GaIn3P4 (Amm2): adjusting share of P replaced by As to reach a chosen Young's modulus

We want to find the share of P replaced by As at which the Young's modulus of GaIn3P4 (Amm2) reaches 76 GPa, within 1 GPa. To answer this, we run calculations with MACE-MPA-0+D3(BJ) in MACE. Only the settings 0, 25, 50, 75 and 100 % are open to us for calculations.

We start at 0 % and obtain 83 GPa. I start at one end of the range, and the result is too high. This leaves settings on one side only. With 50 %, the value becomes 68 GPa. We fit a straight line to the last two runs and find the target at roughly 23 %. Running at 25 %, the nearest available setting, gives 75 GPa. The search stops here, with three runs in total, because this value matches 76 GPa closely enough.